The aim here is to find, among 11 crystals of space group Cmcm, one with a volume per atom of 40.7 Å³ to within 1.0 Å³. Each candidate gets its own PET-OMat-S calculation in UPET 0.3.1, one after the other.

Here is the mean atomic mass of each candidate, which we already know:

| candidate | mean atomic mass (u) |
|---|---|
| CrHSe2 | 53 |
| Li2Mg | 13 |
| BaNiSeO | 73 |
| K4Sb3 | 75 |
| HfGe2 | 108 |
| CoHS2 | 31 |
| NiC | 35 |
| MnHO2 | 22 |
| Hf3N2O3 | 76 |
| KSn | 79 |
| BaSn | 128 |

Earlier results for crystals of space group Cmcm show that those with a higher mean atomic mass mostly have a larger volume per atom. We use this to guide the choice.

Starting with MnHO2, we get a volume per atom of 9.2 Å³. Too low. Going to a higher mean atomic mass, we tried HfGe2 (108 u) and got 18.1 Å³. The value is too low, so we went for BaSn, which has a higher mean atomic mass of 128 u. It gives 40.8 Å³. With that, we have found the crystal we wanted, and no further candidates need checking.